We look for a formation energy of 0.284 eV/atom, within 0.040 eV/atom, among 8 crystals of space group I4/mmm that contain carbon. Each candidate is calculated separately. The method is WC, the program SIESTA. Below is the volume per atom of each candidate, as found in earlier calculations.

| candidate | volume per atom (Å³) |
|---|---|
| ZrHf2C3 | 12.471 |
| Hf2WC3 | 11.545 |
| Li2P2C | 23.923 |
| Hf2VC3 | 11.263 |
| Li2As2C | 26.781 |
| Hf2TaC3 | 11.818 |
| BaC2 | 22.275 |
| Hf2TiC3 | 11.624 |

For crystals of space group I4/mmm that contain carbon, earlier results link volume per atom and formation energy. Where the volume per atom is larger, the formation energy is mostly higher too. This helps us pick candidates.

1. First we calculate ZrHf2C3. Its formation energy is -1.037 eV/atom.
2. This is too low. So we pick a crystal with a larger volume per atom: Li2P2C, with 23.923 Å³. It gives 0.082 eV/atom.
3. Linear estimate puts the volume per atom at about 25.990 Å³, so Li2As2C (26.781 Å³) is next. It gives 0.279 eV/atom.

With this crystal the search is complete.